# Which of the crystals with the half-Heusler structure has the required elastic constant C12?

The task is to find, among 12 crystals with the half-Heusler structure, a crystal whose elastic constant C12 is 138.8 GPa within 3.0 GPa. Each candidate is calculated in turn with PBEsol, using CP2K. For each candidate the volume per atom has been calculated before, and the values are listed in the table.

```
candidate  volume per atom (Å³)
CaAuAs                    22.99
TiPdGe                    17.24
VNiSb                     16.83
ZnCuP                     14.71
TiNiGe                    14.76
VRuSb                     18.13
NbFeBi                    18.64
YNiSb                     20.93
TiCoSi                    14.02
VNiAs                     14.40
NbFeP                     14.05
VCoSi                     12.89
```

We are guided by earlier results for crystals with the half-Heusler structure: within this group, a larger volume per atom mostly goes with a lower elastic constant C12.

1. For the first candidate, TiPdGe, we obtain an elastic constant C12 of 125.5 GPa.
2. To bring the value up, we move to VNiSb, whose volume per atom of 16.83 Å³ is smaller. Its result is 99.1 GPa.
3. Against expectation, VNiSb moves us away from the target, so the volume per atom alone cannot guide the choice. We go on. Since the value is too low, we choose VCoSi, with a smaller volume per atom of 12.89 Å³, and obtain 139.2 GPa.

This crystal is therefore the one we wanted, found after three runs.